Which of 13 crystals that contain aluminium has a bulk modulus of 128.16 GPa, within 6.00 GPa? The bulk modulus is calculated for one candidate at a time with PBEsol in the unnamed code. Values of the formation energy from earlier calculations are given for each candidate in the table below.

| candidate | structure | formation energy (eV/atom) |
|---|---|---|
| Al5GaAs3N3 | P3m1 | −0.5160 |
| Al5CuO8 | Pmna | −2.6812 |
| AlGa3SbAs3 | Pmm2 | −0.2745 |
| Zn2AlAuTe4 | I-42m | −0.3163 |
| Al6Ni3PtRu2 | P4/mmm | −0.7233 |
| Al2Ni | I4/mmm | −0.3943 |
| Sc3Al3Ga5BN12 | P31m | −1.0158 |
| MnAl2Ir | P4/mmm | −0.5713 |
| AlIn3Sb3N | P3m1 | 0.1809 |
| AlGaBP3 | P3m1 | −0.2366 |
| Al6As5P | P3m1 | −0.4510 |
| MnAlFeNi | F-43m | −0.2703 |
| ThAl2Au2 | P4/nmm | −0.7316 |

The choice is guided by earlier results for crystals that contain aluminium, in which a higher formation energy is mostly accompanied by a lower bulk modulus.

AlGa3SbAs3 is taken first. Its bulk modulus is 65.00 GPa. With the result below the target, ThAl2Au2 follows, having a formation energy of −0.7316 eV/atom, which is lower. Its result is 127.24 GPa. This crystal meets the target within the tolerance and is the one sought, found after two runs.